At what thickness of a film with (10-10) faces does ZnSe (wurtzite) reach an electron affinity of 4.18 eV, within 0.03 eV? To find out, I run calculations with LDA in PySCF 2.15.1. Structural relaxation was done beforehand with PBEsol. Runs are possible only at the following settings: 3.4, 6.9, 10.3 and 13.8 Å.

First run: at 6.9 Å, the value is 3.92 eV. The result lies below the target, and the direction is not yet known. A run at 13.8 Å gives 4.17 eV. This lies within the tolerance of the target, so the search ends here.